Finding the biaxial strain in the (100) plane that gives PbZrO3 (P4mm) the right density

The question is which biaxial strain in the (100) plane gives PbZrO3 (P4mm) a density of 7.779 g/cm³, within a tolerance of 0.020 g/cm³. Each step is a calculation with PBEsol, carried out in GPAW 26.7.0. Runs are available at 0, +1.2, +2.4 and +3.6 % and at no other settings.

The search begins at 0 %, where the result is 8.029 g/cm³.

So far the result is too high. Physics offers a guide here: stretching a crystal usually lowers its density. Following that hint, the next run uses +2.4 % and yields 7.782 g/cm³.

This is within the tolerance of the target value, so no further runs are needed.